## Finding the biaxial strain in the (001) plane that gives SiGeSn2 (Pmm2) a chosen density

In this search, the setting that changes is the biaxial strain in the (001) plane, and the goal is a density of 4.883 g/cm³ for SiGeSn2 (Pmm2), within 0.006 g/cm³. All runs use PBEsol in CP2K. The calculations can only be carried out at a fixed set of settings, namely -0.75, 0, +0.75 and +1.5 %.

The search opens at +1.5 %, with a result of 4.806 g/cm³.

It is known that stretching a crystal usually lowers its density. Because the result obtained so far is too low, the next run uses 0 %, and it yields 4.883 g/cm³. That result lies within the tolerance, and the search ends here, after two runs.